Here the question was which of 13 crystals that contain magnesium reaches a volume per atom of 16.12 Å³, to within 0.50 Å³. The candidates were done one after another with PBEsol+D3(BJ) in GPAW 26.7.0. The table below gives the mean atomic mass of each candidate, which was known in advance.

```
candidate    structure  mean atomic mass (u)
MgS3              Pmm2                    30
MgSi            P4/mmm                    26
MgS        zinc blende                    28
MgAl2C2          P-3m1                    20
MgS          rock salt                    28
MgO2              R-3m                    19
MgCdS2          P4/mmm                    50
MgO          rock salt                    20
MgBr2        CdI2 type                    61
Mg5Ge            F-43m                    32
MgS           wurtzite                    28
MgSe         rock salt                    52
MgAl2Ge2         P-3m1                    45
```

A helpful pattern from earlier work on crystals that contain magnesium is that those with a higher mean atomic mass mostly have a larger volume per atom. We can use that to decide which candidate to try.

The first candidate is MgBr2, and its volume per atom comes out at 24.86 Å³. The result is above the target. I therefore moved to a crystal with a lower mean atomic mass, namely Mg5Ge (32 u), which gives 22.53 Å³. The value is too high. Going to a lower mean atomic mass leads to MgO2 at 19 u, which gives 9.86 Å³. From a linear estimate based on the last two results, a mean atomic mass of about 25 u is needed. Among the remaining crystals MgSi, at 26 u, is nearest to that. It gives 16.16 Å³. That does it: MgSi gives 16.16 Å³, within range of 16.12 Å³, after four runs in total.